Out of 11 crystals of space group P4/mmm, I wanted one whose density came to 5.33 g/cm³ within 0.30 g/cm³. I ran WC calculations in SIESTA, one candidate after another. The table below gives the known mean atomic mass of each candidate.

| candidate | mean atomic mass (u) |
|---|---|
| Ti2AlMo | 54.67 |
| NiCu2Ru | 71.71 |
| BaHf2PbO6 | 79.75 |
| Sr2ZrPbO6 | 56.97 |
| NbTeF2 | 64.63 |
| CoPd | 82.68 |
| TiNbPb2O6 | 65.12 |
| CsRbH2 | 55.10 |
| Mg2ZrHfO6 | 41.43 |
| Mg3BN3 | 17.96 |
| Pb2TeS | 143.51 |

Among crystals of space group P4/mmm, earlier results showed mean atomic mass and density mostly rising together: a higher mean atomic mass usually meant a higher density. This guided the choice. The search began with BaHf2PbO6, for which I got 9.37 g/cm³. That was too high, so I took a crystal with a lower mean atomic mass next: Mg3BN3, with a mean atomic mass of 17.96 u. It gave 2.74 g/cm³. From a linear estimate based on the last two results, the target corresponded to a mean atomic mass of roughly 42.10 u. The closest remaining candidate was Mg2ZrHfO6, at 41.43 u, which gave 5.12 g/cm³. Since that was close enough to 5.33 g/cm³, this crystal was the one sought.